Matching a target mean nearest-neighbour distance in AlP (zinc blende) by varying the biaxial strain in the (001) plane

Which biaxial strain in the (001) plane gives AlP (zinc blende) a mean nearest-neighbour distance of 2.3747 Å, within 0.0008 Å? To find out, we ran PBEsol calculations in GPAW 26.7.0 at several settings. We were able to run the calculations at -1, -0.5, 0, +0.5 and +1 %, and at no other settings.

We begin at −1 %, which yields 2.3637 Å. Because stretching a crystal usually moves its atoms apart, a result that is too low tells us which side of the range to try next. We therefore choose 0 % and obtain 2.3713 Å.

A straight line through the last two runs reaches the target at about +0.45 %. The nearest available setting is +0.5 %, which gives 2.3751 Å. The result is close enough to the target of 2.3747 Å, and the search stops after three runs.